At which strain along [0001] under uniaxial stress does the mean nearest-neighbour distance of Fe6Si3Ge2Sn (P3m1) reach 2.420 Å? We allow a tolerance of 0.001 Å and find the answer with SevenNet-0 calculations in SevenNet. It helps to know from the start that runs are possible only at 0, +1.2, +2.4 and +3.6 % and at no setting in between.

The search starts at 0 %, where the result is 2.402 Å. Let us use what we know from physics. The current value is too low, and stretching a crystal usually moves its atoms apart. That points us toward +1.2 %, and the calculation gives 2.408 Å. The last two runs define a straight line, and that line reaches the target near +3.6 %. The closest setting on offer is +3.6 %. It gives 2.420 Å. This is close enough to the target of 2.420 Å, so the search ends after three runs.